Calculations with PBE in CP2K 2026.2 were run to find the biaxial strain in the (0001) plane that brought the density of TaPbS2 (P6_3/mmc) to 8.806 g/cm³ within 0.020 g/cm³. Runs were restricted to -2.4, -1.6, -0.8 and 0 %.

Run one was done at 0 % and gave 8.445 g/cm³.
It was known that stretching a crystal usually lowers its density. As the current value was too low, the search moved to -0.8 %, which gave 8.560 g/cm³.
A linear estimate from the last two results put the target at about -2.51 %. The run was made at -2.4 %, the closest setting, and gave 8.803 g/cm³.
The result met the target of 8.806 g/cm³ within the tolerance, so no further runs were made.